For GaAlAs2 (R3m), a density of 4.110 g/cm³ is wanted, within 0.010 g/cm³. The biaxial strain in the (0001) plane that gives it is found from PBE calculations in GPAW 26.7.0. Runs are possible only at 0, +1.2, +2.4 and +3.6 %.

The search is started at +3.6 %. The result is 4.074 g/cm³. +1.2 % is chosen next. The reason is that the current value is too low and stretching a crystal usually lowers its density. The run at +1.2 % gives 4.225 g/cm³. Between +1.2 % and +3.6 %, the target is crossed. Next, +2.4 % is chosen. The result is 4.148 g/cm³. Between +2.4 % and +3.6 %, no further settings are available. The target of 4.110 g/cm³ falls between their results, but neither is within the tolerance. The closer value, 4.074 g/cm³, is given by +3.6 %. By a straight line between the two results, the target would be reached at about +3.0 %.